For FeNiB2 (Pmn2_1), the lattice parameter b is to be brought to 5.5352 Å, within 0.0200 Å, by choice of share of Ni replaced by Pd. Each run is a calculation with r2SCAN in the unnamed plane-wave code. Admissible settings: 0, 25, 75 and 100 %. No intermediate values can be computed.

Starting at 25 % gives 5.2617 Å. This is too low. One run does not show which way to go, so a second run is made at 100 %. It gives 5.5985 Å. Fitting a straight line to the last two runs gives roughly 86 %. The closest setting is 75 %, where the value is 5.4905 Å. The search ends without a match. The neighbouring settings 75 % and 100 % give results on either side of 5.5352 Å, and both lie outside the tolerance. The nearer of the two is 75 % (5.4905 Å). Linear interpolation places the target at about 85 %.

The table below collects every run described so far, in the sequence in which they were performed.

| share replaced (%) | b (Å) |
|---|---|
| 25 | 5.2617 |
| 100 | 5.5985 |
| 75 | 5.4905 |